The aim was to find the biaxial strain in the (001) plane at which the density of states near the Fermi level of SrRuO3 (I4/mcm) reached 0.418 states/eV per atom, within 0.002 states/eV per atom. This was answered with PBE calculations in Quantum ESPRESSO 7.5. Only the settings -1, 0, +1 and +2 % were available for the runs.

The run at +1 % came first and gave 0.445 states/eV per atom. The result exceeded the target, but a single run gave no direction. A second run at −1 % gave 0.417 states/eV per atom. This was close enough to 0.418 states/eV per atom, and the search was closed after two runs.